I wanted to find out which of 10 tungsten vacancies in crystals that contain carbon had a defect formation energy of 1.58 eV, within 0.10 eV. The candidates were calculated one at a time with PBE in VASP. Before the search, the outward shift of the neighbours of each candidate was collected from earlier calculations:

```
candidate	crystal structure	defect	mean outward shift of neighbours (Å)
ZrWC	P3m1	W vacancy, cell of 26 atoms	0.05
TaWCN	Pmm2	W vacancy, cell of 31 atoms	0.12
NbW2CN2	P3m1	W vacancy (next to 3 C and 3 N), cell of 23 atoms	0.06
Nb2WCN2	P3m1	W vacancy, cell of 23 atoms	0.11
AlWCN	P3m1	W vacancy, cell of 35 atoms	0.07
NbAlWC	P-6m2	W vacancy, cell of 31 atoms	-0.05
WC	WC type	W vacancy, +0.5% biaxial strain in the (0001) plane, cell of 35 atoms	0.10
TiWC2	R-3m	W vacancy, cell of 27 atoms	0.02
Cr2W2CN	P4mm	W vacancy (next to 4 C and 1 N), cell of 23 atoms	0.01
Nb3W2C2N3	P3m1	W vacancy (site 1 of 2), cell of 39 atoms	0.11
```

Among tungsten vacancies in crystals that contain carbon, a larger outward shift of the neighbours had mostly come with a higher defect formation energy in earlier results, so this trend was followed when picking candidates. I started with the W vacancy in Nb2WCN2, which gave 4.91 eV. The value was too high. The next candidate therefore had a smaller outward shift of the neighbours: the W vacancy in NbAlWC, with −0.05 Å, which gave 1.19 eV. This was too low, so a crystal with a larger outward shift of the neighbours was chosen next: the W vacancy in Cr2W2CN, whose outward shift of the neighbours was 0.01 Å. It gave 2.04 eV. In total, three runs were made. Judging from the results and the rule used for the search, the outward shift of the neighbours of the wanted crystal was expected to lie between −0.05 Å and 0.01 Å. None of the remaining candidates had an outward shift of the neighbours in this range, so the search ended there. The closest value had been 1.19 eV, obtained for the W vacancy in NbAlWC.